To pin down the strain along [001] under uniaxial stress at which FeNi (C2/m) had a mean nearest-neighbour distance of 2.4499 Å, within 0.0009 Å, a series of PET-OMat-S runs was made in UPET. Only a fixed set of settings was available for the simulations: -1.6, -0.8, 0, +0.8 and +1.6 %.

Starting at −1.6 %, the calculation returned 2.4678 Å. An extreme setting opened the search and produced a value above the target. The next step therefore went the only way left, to −0.8 %, where the result was 2.4624 Å. A linear estimate from the last two runs put the target near +1.05 %, so the run was made at +0.8 %, the closest setting available. It gave 2.4539 Å. A straight line through the last two runs reached the target at about +1.55 %. The nearest available setting was +1.6 %, which gave 2.4505 Å. This matched 2.4499 Å closely enough, and the search was complete.